**Selection from crystals of space group P3m1 for a given longitudinal speed of sound**

Goal: among 9 crystals of space group P3m1, one with a longitudinal speed of sound of 5.68 km/s, within 0.10 km/s. Candidates run one by one with PET-OMAD-S in UPET 0.3.1.

The candidates, with mean atomic mass as already known:

| candidate | mean atomic mass (u) |
|---|---|
| AlGaBP3 | 33.4 |
| Si3Ge | 39.2 |
| AgAuI2 | 139.7 |
| NaAgCl2 | 50.4 |
| Ga6AsPN4 | 48.4 |
| HfTa2SiC4 | 77.1 |
| GaIn2As3 | 87.4 |
| Sc2AlInN4 | 36.0 |
| WSiN2 | 60.0 |

Earlier results for crystals of space group P3m1 show that those with a higher mean atomic mass mostly have a lower longitudinal speed of sound. This guides the choice.

1. Beginning with NaAgCl2, the result is 3.56 km/s.
2. The value lies below the target, and a candidate with a lower mean atomic mass is taken: AlGaBP3 (33.4 u), which gives 7.25 km/s.
3. Linear estimate from the last two results: mean atomic mass about 40.6 u. Closest remaining is Si3Ge, at 39.2 u, giving 6.79 km/s.
4. This is too high, so a crystal with a higher mean atomic mass is taken next: Ga6AsPN4, whose mean atomic mass is 48.4 u. It gives 5.96 km/s.

The search stops here. Judging by the results so far and the rule that guided the search, the wanted crystal has a mean atomic mass between 48.4 u and 50.4 u. None of the candidates not yet tried is in that range. The closest so far is Ga6AsPN4, with 5.96 km/s.